The aim is to find, among 11 crystals that contain arsenic, a crystal with a volume per atom of 20.86 Å³, allowing 0.50 Å³. Calculations with r2SCAN in VASP are done for one candidate after another. Each candidate's mean atomic mass, known beforehand, appears in the table below.

```json
[
  {"candidate": "Al2In2AsP3", "structure": "R3m", "mean atomic mass (u)": 56.43},
  {"candidate": "Y2Sc2AlInAs6", "structure": "P2/m", "mean atomic mass (u)": 71.59},
  {"candidate": "TaAsO5", "structure": "C2/c", "mean atomic mass (u)": 47.98},
  {"candidate": "BaZnAsF", "structure": "P4/nmm", "mean atomic mass (u)": 74.16},
  {"candidate": "ZnBeSn2As4", "structure": "I-4", "mean atomic mass (u)": 76.44},
  {"candidate": "Al2GaIn2Sb4As", "structure": "C2", "mean atomic mass (u)": 91.53},
  {"candidate": "Ga4In3Sb2As5", "structure": "R3m", "mean atomic mass (u)": 88.68},
  {"candidate": "Al6Sb2AsP3", "structure": "Pm", "mean atomic mass (u)": 47.77},
  {"candidate": "Al2GaAsP2", "structure": "Cm", "mean atomic mass (u)": 43.43},
  {"candidate": "Ga2In2As3N", "structure": "R3m", "mean atomic mass (u)": 75.98},
  {"candidate": "Al2AsN", "structure": "P-4m2", "mean atomic mass (u)": 35.72}
]
```

Earlier results for crystals that contain arsenic show that those with a higher mean atomic mass mostly have a larger volume per atom. This trend guides the choice among the candidates.

1. The search starts with Ga2In2As3N, whose volume per atom is found to be 22.22 Å³.
2. Since the value is too high, we move to a crystal with a lower mean atomic mass, namely BaZnAsF at 74.16 u. Its result is 21.40 Å³.
3. Being above the target, this result leads us to Y2Sc2AlInAs6, which has a lower mean atomic mass of 71.59 u. The calculation returns 22.16 Å³.
4. The result for Y2Sc2AlInAs6 moved away from the target, against the rule of thumb, so the mean atomic mass is evidently not all that matters. The search continues. As the value is too high, the next candidate should have a lower mean atomic mass. For Al2In2AsP3, with 56.43 u, the calculation gives 23.61 Å³.
5. Contrary to the expected tendency, Al2In2AsP3 lies further from the target. The mean atomic mass alone does not decide the outcome, and we continue. As the value is too high, the next candidate should have a lower mean atomic mass. For Al2GaAsP2, with 43.43 u, the calculation gives 21.18 Å³.

This crystal is therefore the one being looked for, and the search stops.